Calculations with PBE, run in SIESTA, are used here to find the strain along [0001] under uniaxial stress that brings the band gap of Al2GaInO6 (R3) to 3.073 eV within 0.006 eV. These values rest on structures that had already been relaxed with a different method, PBEsol. Not every setting is open to calculation. Runs can be carried out at -2.4, -1.2, 0, +1.2 and +2.4 % only.

At 0 %, the starting point, the result is 3.109 eV. The value is above the target. With a single point the direction is unclear, so the next run is at +2.4 %, giving 3.026 eV.

Drawing a straight line through the last two results points to roughly +1.0 %. The closest setting on offer, +1.2 %, yields 3.073 eV. That meets the target within the tolerance, so no further runs are needed.

The table that follows gathers every run in this search, from first to last.

\begin{tabular}{lr}
\hline
strain (\%) & band gap (eV) \\
\hline
0 & 3.109 \\
2.4 & 3.026 \\
1.2 & 3.073 \\
\hline
\end{tabular}